At what biaxial strain in its plane does the density of states near the Fermi level of TaWMoS6 (single layer) come to 0.41 states/eV per atom, within 0.01 states/eV per atom? This is settled by calculations with PBEsol in the unnamed code. Calculations are available only at -1.2, 0, +1.2 and +2.4 %.

At +2.4 %, the first run yields 0.26 states/eV per atom. The value from the first run, made at an extreme setting, lies below the target. With the search thus confined to one side, +1.2 % follows and gives 0.29 states/eV per atom. The direction was right but the step too small, so 0 % is tried next, giving 0.34 states/eV per atom. A linear estimate from the last two runs puts the target near −1.7 %. The closest setting available is −1.2 %, which gives 0.41 states/eV per atom. The search thus ends after four runs, the target of 0.41 states/eV per atom being met within the tolerance.